This section finds the pressure at which the band gap of PaRbF6 (Cmme) comes to 3.89 eV, within 0.01 eV, using calculations with rVV10 in VASP 6.6.1. Calculations are available only at 0, 2.5, 5 and 7.5 GPa.

The first run, at 0 GPa, gives 3.92 eV. At the first setting, which lies at the edge of the range, the value was too high. The search continues on the only side left, with 5 GPa, and the result is 3.82 eV. On a straight line through the last two runs, the target falls at roughly 1.5 GPa. The next run is therefore at 2.5 GPa, which gives 3.89 eV. That is close enough to the target of 3.89 eV, and the search stops here.